## Searching among crystals of space group P3m1 that contain carbon for a target maximum zone-centre phonon frequency without LO shift

We search 11 crystals of space group P3m1 that contain carbon for one whose maximum zone-centre phonon frequency without LO shift equals 728 cm⁻¹ within 9 cm⁻¹. Each candidate requires a calculation with PET-OMat-S, carried out in UPET.

The mean atomic mass is already known for each candidate and is listed below.

```
candidate  mean atomic mass (u)
Ta3Nb5C8                  68.97
Si5Sn3C4                  45.38
Si5Pb3C4                  67.51
Si5Ge3C4                  33.86
Si2Ge3C                   47.68
TaNbC                     95.29
Hf3Nb3CN5                 74.69
Zr2HfCN2                  66.83
ZrTaC                     94.73
TaNbVC3                   60.14
NbSnPbC                  107.71
```

For crystals of space group P3m1 that contain carbon, earlier results indicate that a higher mean atomic mass mostly goes with a lower maximum zone-centre phonon frequency without LO shift, and the choice of candidates is guided by this. The calculation for Ta3Nb5C8, the first candidate, yields 658 cm⁻¹. This is too low, so a crystal with a lower mean atomic mass is chosen next: Si5Sn3C4, with a mean atomic mass of 45.38 u. It gives 797 cm⁻¹. From the last two results, a linear estimate places the target near a mean atomic mass of 57.09 u. TaNbVC3, with 60.14 u, is the nearest candidate left and gives 633 cm⁻¹. According to a straight line through the last two points, the target lies at a mean atomic mass of about 51.59 u. The remaining candidate closest to this is Si2Ge3C (47.68 u), giving 722 cm⁻¹. This agrees with the target of 728 cm⁻¹ within the tolerance, which identifies the crystal sought after four runs.